**Locating the share of Ga replaced by In at which Ga2S3 (Cc) attains a given lattice parameter a**

We sought the share of Ga replaced by In at which the lattice parameter a of Ga2S3 (Cc) reaches 11.350 Å to within 0.030 Å, using PBEsol calculations in VASP. Runs are available at 0, 25, 50 and 75 % and at no other settings.

At 75 %, the initial run gave a value of 11.648 Å. An extreme setting was used for the first run, and its value exceeded the target. The remaining candidates therefore all lay to one side of it. Moving to 50 % gave 11.543 Å. A linear estimate based on the last two runs places the target near 4 %. We therefore calculated at 0 %, the closest available setting, and obtained 11.099 Å. A straight line through the last two points reaches the target at about 28 %. The nearest available setting is 25 %, which gave 11.354 Å. The result is within the tolerance, and no further runs were needed. In total the search took four runs.